Selecting crystals of three elements by their Debye temperature: a worked example

Among 11 crystals of three elements, we look for a Debye temperature of 737 K with a tolerance of 20 K. The Debye temperature of each candidate is calculated with PBEsol in CP2K 2026.2, one at a time.

The table below lists the volume per atom for each candidate. These values come from earlier calculations.

\begin{tabular}{lrr}
\hline
candidate & structure & volume per atom (Å³) \\
\hline
HfWN2 & P-6 & 11.3 \\
Pb4SeS3 & Pmmm & 27.6 \\
BaZrO3 & cubic perovskite & 14.9 \\
K4ICl3 & Pm-3m & 34.8 \\
NbCoSi & half-Heusler & 14.6 \\
Al2AsP & R3m & 22.1 \\
Sc3AlO6 & R3 & 10.8 \\
YNiSb & half-Heusler & 20.9 \\
Zr3VC4 & Pm-3m & 11.8 \\
LaRh3B & Pm-3m & 15.3 \\
SrTiO3 & cubic perovskite & 11.9 \\
\hline
\end{tabular}

Among crystals of three elements, a larger volume per atom mostly goes with a lower Debye temperature, as earlier results show. We use this to choose among the candidates.

The first candidate is SrTiO3. Its Debye temperature comes out as 695 K.

Too low. Following the rule of thumb, we pick Sc3AlO6, with a smaller volume per atom of 10.8 Å³. The result is 726 K.

No further crystals need to be checked, because this result is within the tolerance. This crystal is the one that was looked for.